Which of 8 crystals that contain magnesium has a band gap of 1.509 eV, within 0.200 eV? To answer this, the candidates are calculated one at a time with WC in FLEUR MaX-R8.1. Before these calculations, the structures were relaxed with PBEsol.

The table lists each candidate with its mean atomic mass, which is already known.

```
candidate         structure  mean atomic mass (u)
MgZnAl4O8             F-43m                  23.3
Mg3TeSe2             Cmc2_1                  59.7
Mg3ZnO4                R-3m                  25.3
Rb2MgZnH6             Fm-3m                  26.7
MgAgSb         half-Heusler                  84.6
CaMgO2                 R-3m                  24.1
CsMgF3     cubic perovskite                  42.8
Y2MgGeO6             P4/mmm                  37.1
```

The choice is guided by earlier results. For crystals that contain magnesium, those with a higher mean atomic mass mostly show a smaller band gap.

1. CaMgO2 is the first candidate. Its band gap is 4.343 eV.
2. The result is too high. The next candidate is Mg3TeSe2, with a higher mean atomic mass of 59.7 u. It gives 2.357 eV.
3. Since this is too high, MgAgSb is chosen next. Its mean atomic mass, 84.6 u, is higher. It gives 0.000 eV.

The wanted mean atomic mass lies between 59.7 u and 84.6 u, judging by the results and the rule that guided the search. No untried candidate falls in this range. The search therefore ends here, after three runs. The closest value was 2.357 eV, for Mg3TeSe2.